We want to know the share of Nb replaced by Mo for which the lattice parameter c of Ta2Nb2C3 (R3m) comes to 10.14 Å within 0.02 Å. Calculations with r2SCAN, carried out in the unnamed plane-wave code, will tell us. The calculations in this exercise can only be run at the following settings: 0, 25, 50, 75 and 100 %.

At 100 %, where we start, the calculation gives 10.09 Å.

Run one took an extreme setting and fell short. Settings on one side are all that is left. Trying 75 % gives 10.13 Å. This is close enough to 10.14 Å, so the answer is 75 %, where we obtain 10.13 Å. The search took two runs.